# Finding the biaxial strain in the (0001) plane at which Ti (hcp) reaches a given maximum zone-centre phonon frequency without LO shift

Problem: find the biaxial strain in the (0001) plane for which the maximum zone-centre phonon frequency without LO shift of Ti (hcp) equals 209.78 cm⁻¹ within a tolerance of 0.40 cm⁻¹. Calculations use PBE in SIESTA 5.4.2. Consider only 0, +0.5, +1 and +1.5 %, since runs at any other setting are not possible here.

The run at 0 % returns 203.76 cm⁻¹.

The first value is too low, and it was obtained at an end of the range. Only one direction is left. Setting +1 % gives 209.65 cm⁻¹.

This lies within the tolerance, and the search ends.